We look for the biaxial strain in the (0001) plane that gives Li3LaBi2 (P-3m1) a strain normal to the plane of -1.085 %, within 0.100 %. Each run is a PBE+D3(BJ) calculation in SIESTA 5.4.2. Runs were possible at a fixed set of settings only. These were -2, -1, +1 and +2 %.

We start at -2 %. The result is 1.124 %.

The search tries +1 % next and gets -0.527 %. The reason for this choice is simple. The value was too high, and a crystal that is stretched in a plane usually gets thinner across it.

A linear estimate puts the target at roughly +2.0 %. We try +2 %, the nearest setting, and get -1.024 %.

This is close enough to the target of -1.085 %. The search stops after three runs.